The goal is a minimum direct gap of 5.6 eV, to within 0.1 eV, among 11 crystals that contain oxygen. Candidates are calculated one after another with HSE06@PBE in GPAW. All crystal structures had been relaxed with PBE before these calculations. Already available for every candidate is its mean atomic mass:

\begin{tabular}{lr}
\hline
candidate & mean atomic mass (u) \\
\hline
ZnHgSn2O6 (R3) & 59.94 \\
SrCaZr2O6 (I-42m) & 40.61 \\
Si3Se2O4 (C2) & 34.02 \\
HfSi3O8 (Immm) & 32.56 \\
Zn2SnO3 (P6\_3mc) & 49.58 \\
CsNbO3 (cubic perovskite) & 54.76 \\
LaYMgO4 (I4mm) & 45.16 \\
WPb2O5 (Pnma) & 84.78 \\
RbAu3O2 (P-3m1) & 118.06 \\
HfGe2SnO6 (P4/mmm) & 53.85 \\
RbZr2BiO6 (P4/mmm) & 57.29 \\
\hline
\end{tabular}

Guide for the choice: in earlier results for crystals that contain oxygen, the minimum direct gap was mostly smaller where the mean atomic mass was higher.

First run: RbZr2BiO6, giving 4.0 eV.

Since that is too low, HfSi3O8, with a lower mean atomic mass of 32.56 u, is next. Result: 5.6 eV.

This crystal is the one sought, and the search ends here.